We look for the share of Mo replaced by W at which Mo (bcc) has a Poisson's ratio of 0.294, within 0.001, and run PBEsol calculations in the unnamed code to find it. For this question, the data set offers runs at 0, 25, 50, 75 and 100 % and nowhere else.

At 50 %, the first calculation yields 0.297.

The result exceeds the target. To learn which way to move, we add a run at 100 % and get 0.292.

A linear estimate from the last two runs puts the target near 80 %. We run at 75 %, the closest setting available, and obtain 0.294.

This lies within the tolerance, so the search stops.